## Finding the biaxial strain in the (0001) plane for a target volume per atom in PbI2 (CdI2 type)

The question is at which biaxial strain in the (0001) plane the volume per atom of PbI2 (CdI2 type) reaches 41.19 Å³, within 0.05 Å³. Calculations with PBE+D3(BJ) in VASP 6.6.1 answer it. We can run calculations at the following settings only: -2.25, -1.5, -0.75 and 0 %.

The search starts at 0 %. The result is 41.83 Å³.

At this point the value is too high. The relevant fact is that stretching a crystal usually gives it more volume. This points to −1.5 % as the next setting. The run gives 41.19 Å³.

This is within the tolerance of the target. The search stops here.